### Finding the pressure that gives Cs2TiCu2Se4 (P4_2/mcm) a desired minimum direct gap

We want to find the pressure at which Cs2TiCu2Se4 (P4_2/mcm) has a minimum direct gap of 1.54 eV, to within 0.01 eV, using PBE calculations in VASP. The geometries used here come from an earlier relaxation with PBEsol. Calculations are available only at the following settings: 0, 0.5, 1, 1.5 and 2 GPa.

The first run, at 0 GPa, gives 1.63 eV.

Starting at the limit of the range, the first run gave too high a value. The remaining settings all lie on one side of it. Of these, 0.5 GPa comes next. Its run gives 1.61 eV.

A linear estimate from the last two points puts the target near 2.25 GPa, so we run at 2 GPa, the closest setting, and obtain 1.54 eV.

That is close enough to the target of 1.54 eV, and the search stops.